Locating a crystal with a specified density among crystals of space group R3m that contain arsenic

The aim is to find, among 16 crystals of space group R3m that contain arsenic, one with a density of 8.102 g/cm³ within 0.100 g/cm³. Candidates are calculated one by one using PET-OMat-S in UPET 0.3.1. The candidates, with their known values of mean atomic mass, are as follows.

| candidate | mean atomic mass (u) |
|---|---|
| BiAs | 141.95 |
| NiAgAsBr | 80.35 |
| GaInBiAs | 117.11 |
| Ga4Sb3As | 89.89 |
| GaBAs2 | 57.59 |
| GaIn6As6P | 88.51 |
| NiAgAsCl | 69.23 |
| Al5SbAs3P | 51.24 |
| GaIn6As6N | 87.30 |
| AlB4As5 | 44.48 |
| Al4GaAsP4 | 37.65 |
| Ga2In2As3P | 78.10 |
| Al7Sb2As2P3 | 48.23 |
| Ga2In2Sb3As | 101.16 |
| AlGa3InAs5 | 72.56 |
| In5As3P2 | 86.08 |

Among crystals of space group R3m that contain arsenic, a higher mean atomic mass has mostly gone with a higher density in earlier results. The search uses this to decide which candidate to try. For the first candidate, AlB4As5, the result is 4.722 g/cm³. As the value falls short of the target, a crystal with a higher mean atomic mass is chosen next. This is GaInBiAs, at 117.11 u, and the result is 6.164 g/cm³. The result lies below the target. We therefore move to a higher mean atomic mass and try BiAs (141.95 u), which gives 8.163 g/cm³. That matches the target within the tolerance, and the search stops.